The target is a formation energy of −0.350 eV/atom, within 0.020 eV/atom. The candidates are 16 crystals that contain tungsten. Each run uses r2SCAN in GPAW 26.7.0 on one candidate. The candidates and their known mean atomic mass are listed below.

| candidate | mean atomic mass (u) |
|---|---|
| WMoGe2 (P2_1) | 106 |
| TaW3Si8 (Immm) | 80 |
| Cu12W (Im-3) | 73 |
| TiTaAl5W (P4/mmm) | 68 |
| Ir7W (Fm-3m) | 191 |
| ZrV2W3Si3 (Amm2) | 92 |
| Ta2WMoSi8 (Cmm2) | 72 |
| ZrWSi2Ge2 (C2) | 79 |
| Ta3WSi2Ge2 (Pm) | 116 |
| WN (zinc blende) | 99 |
| TaAlW4Mo2 (P4/mmm) | 142 |
| WMoSi2Ge2 (Cmm2) | 80 |
| TaNi6W (P-6m2) | 90 |
| HfWMoC2 (R3m) | 96 |
| WMo (Ama2) | 140 |
| TaNbW2Si6Ge2 (Pm) | 80 |

For crystals that contain tungsten, earlier results link mean atomic mass and formation energy. A higher value of one mostly comes with a higher value of the other. The choice of candidates follows this.

Candidate 1 is ZrWSi2Ge2, with a formation energy of −0.225 eV/atom. The result is too high. So the search turns to a lower mean atomic mass. The choice is Ta2WMoSi8, at 72 u. Its result is −0.369 eV/atom. This value is close enough to the target. No further crystal is checked.